The question is at which biaxial strain in the (001) plane the volume per atom of ZnIn2Se4 (I-4) reaches 27.016 Å³, within 0.030 Å³. I answer it with PET-OMAD-S calculations in UPET 0.3.1. The available runs cover 0, +0.75, +1.5 and +2.25 %, with nothing in between.

The first result, at 0 %, is 26.452 Å³. The value so far is too low. Since stretching a crystal usually gives it more volume, I move to +0.75 %, which gives 26.638 Å³. Drawing a straight line through the last two results, I expect the target near +2.27 %. I run the nearest available setting, +2.25 %, and get 27.007 Å³. It falls within the tolerance, which ends the search after three runs.

I put all the runs described so far into the following table, in the order I made them.

```
strain (%)	volume per atom (Å³)
0	26.452
0.75	26.638
2.25	27.007
```